The question is at which biaxial strain in the (0001) plane the volume per atom of WC (WC type) reaches 10.238 Å³, within 0.020 Å³. Calculations with PET-OMat-S in UPET answer it. The set of accessible settings is limited to -3, -2, -1 and 0 %.

The first run is made at 0 %. It gives 10.574 Å³. The last result was too high. It follows from physics that stretching a crystal usually gives it more volume. The search accordingly proceeds to -1 %. The run gives 10.404 Å³. Drawing a straight line through the last two runs puts the target at about -2.0 %. The run is made at -2 %, as close as possible. It gives 10.238 Å³. This value is within the tolerance around the target of 10.238 Å³. The search is complete after three runs.